Tuning the minimum optical phonon frequency of Ti2CdPb (Pmmm) by biaxial strain in the (001) plane

The question is at which biaxial strain in the (001) plane the minimum optical phonon frequency of Ti2CdPb (Pmmm) equals 60.52 cm⁻¹, to within 0.50 cm⁻¹. It is answered by PBE calculations carried out in the unnamed plane-wave code. Runs are available only at the following settings: -1.5, -0.75, 0, +0.75 and +1.5 %.

Starting at 0 %, the result is 66.28 cm⁻¹. Result too high. To establish the direction, the next run is at +1.5 %: 60.63 cm⁻¹. The tolerance is met. No further runs are made.